# Adjusting biaxial strain in the (001) plane to reach a target volume per atom in B2SbAs (P-4m2)

Calculations at the WC level in SIESTA are used here to find at which biaxial strain in the (001) plane the volume per atom of B2SbAs (P-4m2) equals 16.503 Å³, within 0.050 Å³. Runs are possible only at the following settings: -2, -1, 0, +1 and +2 %.

The first run, at +1 %, gives 16.298 Å³. So far the result is too low. It is known that stretching a crystal usually gives it more volume. Following this, the search moves to +2 % and obtains 16.527 Å³.

The search is complete after two runs, since the value meets the tolerance. Between the runs, an interpolation puts exactly 16.503 Å³ at about +1.90 %.